**Searching crystals of space group I-4m2 for a specified volume per atom**

The task is to find which of 10 crystals of space group I-4m2 has a volume per atom of 16.868 Å³, within 0.700 Å³. The volume per atom is calculated for one candidate at a time with r2SCAN in VASP 6.6.1. The table below gives the known mean atomic mass of every candidate.

| candidate | mean atomic mass (u) |
|---|---|
| Ga4InN5 | 46.4 |
| TaNbB2O8 | 35.3 |
| In2BSb2P | 85.8 |
| Cd2HgSe3 | 110.4 |
| ZnHg2S3 | 93.8 |
| Pb5TeSe2S2 | 138.6 |
| In3BiP2 | 102.6 |
| Be4CdSe3S2 | 44.9 |
| Ga3Sb2As | 87.9 |
| Al2GaSbAs2 | 65.9 |

Earlier results for crystals of space group I-4m2 show that those with a higher mean atomic mass mostly have a larger volume per atom. This guides the choice of candidates. The first calculation, for Cd2HgSe3, gives 29.177 Å³. Since the value exceeds the target, the search moves to a lower mean atomic mass and takes Ga4InN5 (46.4 u). Its result is 12.217 Å³. The last two results, taken on a straight line, reach the target at a mean atomic mass of approximately 64.0 u. The candidate closest to this value is Al2GaSbAs2 (65.9 u), for which the result is 24.966 Å³. The mean atomic mass of the wanted crystal is expected to lie between 46.4 u and 65.9 u, according to the results to date and the rule that guided the search. No untried candidate falls within these bounds, so the search ends here. The closest value, 12.217 Å³, was obtained for Ga4InN5.